Adjusting biaxial strain in the (001) plane to reach a target strain normal to the plane for BPO4 (I-4)

Search over biaxial strain in the (001) plane for BPO4 (I-4): the strain normal to the plane should come to 0.38 % within 0.09 %. Calculations: PBEsol, VASP 6.6.1. Calculations can be done at -1.6, -0.8, +0.8 and +1.6 % only.

At +1.6 % the calculation gives -0.85 %.

The last result is too low, and a crystal that is stretched in a plane usually gets thinner across it. The next run therefore uses -0.8 % and gives 0.44 %. That lies close enough to the target of 0.38 %, and the search stops here after two runs.